**A crystal with a target density of states near the Fermi level among crystals of space group P3m1 that contain sulfur**

Which of 13 crystals of space group P3m1 that contain sulfur has a density of states near the Fermi level of 0.45 states/eV per atom, within 0.03 states/eV per atom? I calculated the density of states near the Fermi level for one candidate at a time, using PBE in CP2K. Structure relaxation was done earlier, with PBEsol. The table gives the known mean atomic mass of each candidate.

```
candidate  mean atomic mass (u)
CrCdTeS                   81.02
Cu4TeSeS2                 65.61
Mn2PdSe2S                 67.72
CdCuS2                    60.02
SnPbSeS                  109.24
Co2SO                     41.48
Mn2CuSe2S                 60.57
Mn3HgTe3S                 97.53
In3TeSeS                  97.18
MnCrTeS                   66.65
ZnCoSO                    43.09
GaCuS2                    49.35
Ni2SO                     41.36
```

Earlier results for crystals of space group P3m1 that contain sulfur show that those with a higher mean atomic mass mostly have a lower density of states near the Fermi level. I used this to choose the candidates.

The search begins with Cu4TeSeS2, whose density of states near the Fermi level is 0.70 states/eV per atom. Too high. I moved to a higher mean atomic mass with In3TeSeS (97.18 u), which gives 0.43 states/eV per atom. This is the crystal in question. The search is finished after two runs.